# Finding the share of Ru replaced by Mo at which RuGe (P2_13) reaches a target mean nearest-neighbour distance

To find the share of Ru replaced by Mo at which the mean nearest-neighbour distance of RuGe (P2_13) is 2.4521 Å, within 0.0010 Å, I ran a series of calculations with PBEsol in GPAW 26.7.0. Bear in mind that the calculations can be set up at 0, 25, 50, 75 and 100 % and at no other settings.

I started at 100 % and got 2.4838 Å. Since the starting run sat at the extreme end of the range and its result was already too high, the search could only move the other way. I tried 50 % next and got 2.4656 Å. This was in the right direction but still short, so I continued to 25 % and got 2.4516 Å. Since this lies within the tolerance, the search was complete after three runs.